# Searching among films with (010) faces for a crystal with a chosen ionisation energy

Among 14 films with (010) faces, one with an ionisation energy of 4.698 eV within 0.080 eV is sought. The calculations use PBE in CP2K, one candidate at a time. Earlier calculations already provide band gap for all candidates, summarised in this table.

```
candidate        crystal structure                   film  band gap (eV)
Mg2ZnSi3N6(010)                 Cm                  4.6 Å           1.13
Al2GaSb3(010)                 Imm2                 13.2 Å           0.56
Al2InP3(010)                  Imm2                 12.0 Å           1.14
Si2N2O(010)                 Cmc2_1                  8.3 Å           3.33
ZnSnAsP(010)                    Cc                 12.3 Å           0.58
HfO2(010)                   P2_1/c                 10.3 Å           1.95
AlAgTeSe(010)                   Cc                 13.2 Å           1.50
Si2Ge3Sn(010)                 Imm2       18.2 Å, H-capped           0.40
Ca2HF3(010)                      –  7 Å, H at the surface           4.91
ZnCdHgTe3(010)                Imm2                  9.2 Å           1.25
MgZn3O4(010)                    Cm                  8.2 Å           1.68
Ti2N2O(010)                     Cc                  5.2 Å           1.58
Pb6Se5S(010)                  C2/m                 19.7 Å           0.21
AlGa4As5(010)                   Cm                  4.1 Å           1.66
```

In earlier results for films with (010) faces, band gap and ionisation energy mostly rise together: a larger band gap goes with a higher ionisation energy. This guides the choice.

A first calculation on Ca2HF3(010) yields 5.843 eV. Since the result is above the target, Si2N2O(010) is chosen next for its smaller band gap of 3.33 eV. Its result is 6.745 eV. That is further from the target than before, so the band gap of Si2N2O(010) did not predict it well. The search continues. Since the result is above the target, Pb6Se5S(010) is chosen next for its smaller band gap of 0.21 eV. Its result is 4.488 eV. Joining the last two results by a straight line gives a band gap of about 0.50 eV. Al2GaSb3(010), with 0.56 eV, is nearest among those left and yields 4.712 eV. That matches 4.698 eV closely enough, so the search stops after four runs.